We search 9 crystals that contain indium for one with a bulk modulus of 33.43 GPa, within 4.00 GPa, and calculate the bulk modulus with MACE-MPA-0 in MACE for one candidate at a time. Earlier calculations give the formation energy for each candidate, as the table lists.

```
candidate             formation energy (eV/atom)
Al2Ga3InAs3N3 (P31m)                     −0.3696
Nb3In (Pm-3n)                            −0.0046
YSc4InN6 (P4mm)                          −1.5071
AlIn2Bi3 (P3m1)                           0.0491
In2Ni3Bi2 (C2/m)                         −0.0396
Li4GaIn2As (R-3m)                        −0.3224
Li2GaInS4 (I-4)                          −0.9978
ScTiInSiO7 (P1)                          −2.9157
Al2Ga3InP3N3 (P31m)                      −0.4519
```

The search relies on earlier results for crystals that contain indium, in which a higher formation energy mostly comes with a lower bulk modulus.

First we calculate Li4GaIn2As and obtain 37.65 GPa. To bring the value down, we take In2Ni3Bi2, a crystal with a higher formation energy of −0.0396 eV/atom. The result is 62.22 GPa. The result for In2Ni3Bi2 moves away from the target, against the rule of thumb, so formation energy does not decide everything. We continue the search. To bring the value down, we take AlIn2Bi3, a crystal with a higher formation energy of 0.0491 eV/atom. The result is 33.51 GPa. The result identifies this crystal as the one sought, which completes the search.